**Looking through crystals that contain gallium for the target band gap**

Goal: find which of 16 crystals that contain gallium has a band gap of 1.988 eV, within 0.200 eV. We calculate the band gap one candidate at a time with HSE06@PBE in GPAW. The structures come from an earlier relaxation with LDA, a different method from the one used here.

For guidance we list the known mean atomic mass of each candidate:

```
candidate    structure  mean atomic mass (u)
GaInN2           P-4m2                    53
TaGaO4          P3_121                    52
GaP               R-3m                    50
Al2GaInO6           Cm                    33
Ga4AsP3          P-4m2                    56
Li3AlGa2O6        C2/m                    24
Ga2S3               Cc                    47
GaSbO4          P3_121                    43
Ga6As5P           P3m1                    69
Ga5As4P            I-4                    68
Ga2AsP            Ima2                    61
AlGa2InSb4          Cm                    96
GaInN2          Pmn2_1                    53
TaGaO4              C2                    52
Y2AlGa2InN6         P1                    45
Lu2AlGaO6         C2/m                    54
```

Earlier results for crystals that contain gallium show that those with a higher mean atomic mass mostly have a smaller band gap. This guides the choice of candidates.

First candidate: Lu2AlGaO6. Its band gap comes out at 5.760 eV.

The result lies above the target. Next is AlGa2InSb4, whose mean atomic mass is higher (96 u), and it yields 0.797 eV.

That is too low, so we move to a crystal with a lower mean atomic mass: Ga6As5P, at 69 u. It gives 1.665 eV.

Linear estimate: a mean atomic mass of about 59 u. Nearest remaining candidate: Ga2AsP (61 u). Result: 1.857 eV.

This is the crystal we want, and the search ends.